We wanted to find the biaxial strain in the (0001) plane at which MgGeN2 (P3m1) had a minimum direct gap of 0.55 eV, give or take 0.02 eV. For that we ran LDA in CP2K 2026.2. Only the settings -2.25, -1.5, -0.75 and 0 % are admissible for the calculations.

To begin with we ran at -1.5 %, and the result was 0.52 eV.

The value was below the target, but a single point did not show the direction, so we tried 0 % next and got 0.37 eV.

The last move took us away from the target, so next we tried -2.25 %, on the other side. The result was 0.60 eV.

So the search ended without a setting that hit 0.55 eV. The results for -2.25 % and -1.5 % sat on either side of it, and no setting lay between those two. Neither was within the tolerance. The nearer was -1.5 %, giving 0.52 eV. By linear interpolation the target would have been reached at about -1.78 %.